# Finding the strain along [010] under uniaxial stress at which Sr5Sb3O12 (P-1) reaches a target mean nearest-neighbour distance

The question: at which strain along [010] under uniaxial stress does the mean nearest-neighbour distance of Sr5Sb3O12 (P-1) reach 2.1501 Å, within 0.0005 Å? We answer it with PBE calculations in VASP 6.6.1. Runs are possible only at -1.6, -0.8, 0, +0.8 and +1.6 %.

First run: 0 %. Result: 2.1475 Å. The current result is too low. We know that stretching a crystal usually moves its atoms apart. So we move to +1.6 %. The result there is 2.1519 Å. Draw a straight line through the last two points. It hits the target near +0.95 %. The next run is at +0.8 % and gives 2.1500 Å. That is close enough to 2.1501 Å. We stop here.